**Finding the biaxial strain in the (001) plane that gives WMoSe2S2 (Pm) a target effective hole mass**

Question: at which biaxial strain in the (001) plane does the effective hole mass of WMoSe2S2 (Pm) reach 0.857 mₑ, within 0.020 mₑ? Calculations with LDA in GPAW 26.7.0 answer it. Before these calculations, the crystal structures had been relaxed with PBE+D3(BJ). The only available settings are -4.5, -3, -1.5 and 0 %.

First run at 0 %: 0.756 mₑ. The opening run took the outermost setting and fell short of the target. This leaves a single direction open. Moving to −3 % gives 0.974 mₑ. From the last two runs, a straight line points to about −1.4 %. Running at the nearest setting, −1.5 %, gives 0.850 mₑ. That is close enough to the target of 0.857 mₑ, and the search stops after three runs.